The strain along [100] under uniaxial stress at which TiNbSi2Ge2 (C2) reaches a given uniaxial stress

Using PBEsol in Quantum ESPRESSO, we look for the strain along [100] under uniaxial stress that gives TiNbSi2Ge2 (C2) a uniaxial stress of -3.07 GPa, within 0.30 GPa. For this question the available settings are -1, -0.5, +0.5 and +1 %, and the answer must be drawn from among them.

A first calculation at +1 % yields 2.89 GPa. The value so far is too high. Since more stretching needs more tensile stress, the next setting lies on the side that corrects this, and it is -0.5 %. It gives -1.54 GPa. Drawing a straight line through the last two results, we expect the target at about -1.02 %. The closest setting we can use is -1 %. It gives -3.13 GPa. This is close enough to the target, and no further run is needed.